**Matching a target formation energy within crystals that contain carbon**

One at a time, candidates from 15 crystals that contain carbon are calculated with PBE+D3(BJ) in CP2K, until one shows a formation energy of 0.574 eV/atom within 0.100 eV/atom.

Earlier calculations provide the volume per atom for all candidates, shown in the table.

<table>
<tr><th>candidate</th><th>structure</th><th>volume per atom (Å³)</th></tr>
<tr><td>Si4SnC5</td><td>P3m1</td><td>11.39</td></tr>
<tr><td>Si4GeC3</td><td>P-4m2</td><td>12.23</td></tr>
<tr><td>Al3GaC2O2</td><td>Pm</td><td>11.71</td></tr>
<tr><td>SiC</td><td>P6_3/mmc</td><td>15.66</td></tr>
<tr><td>CsLuC2O6</td><td>C2/c</td><td>15.43</td></tr>
<tr><td>PbCO4</td><td>I4_1md</td><td>15.98</td></tr>
<tr><td>Sn2C</td><td>I4_1/amd</td><td>18.38</td></tr>
<tr><td>Si2SnC</td><td>Pmn2_1</td><td>17.84</td></tr>
<tr><td>GeSn4C3</td><td>P-4m2</td><td>19.05</td></tr>
<tr><td>Ga13C2</td><td>R-3m</td><td>19.80</td></tr>
<tr><td>AlGa3C2O2</td><td>Pm</td><td>12.39</td></tr>
<tr><td>Si4GeC3</td><td>Amm2</td><td>12.46</td></tr>
<tr><td>AlGaCO</td><td>Pm</td><td>12.05</td></tr>
<tr><td>GeSn3C2</td><td>P3m1</td><td>20.12</td></tr>
<tr><td>LiAlH2CO5</td><td>Imma</td><td>9.18</td></tr>
</table>

Among crystals that contain carbon, a larger volume per atom has mostly gone with a higher formation energy in earlier results, and the search uses this as a guide.

For the first candidate, SiC, the result is 0.319 eV/atom. To bring the value up, a crystal with a larger volume per atom is chosen: Si2SnC, at 17.84 Å³. It gives 0.348 eV/atom. The result is below the target. The next candidate, Sn2C, has a larger volume per atom of 18.38 Å³ and gives 1.060 eV/atom. The search ended without a match. Judging by the results so far and the rule that guided the search, the wanted crystal should have a volume per atom between 17.84 Å³ and 18.38 Å³, but none of the untried candidates falls in that range. The closest result was that of Si2SnC, at 0.348 eV/atom.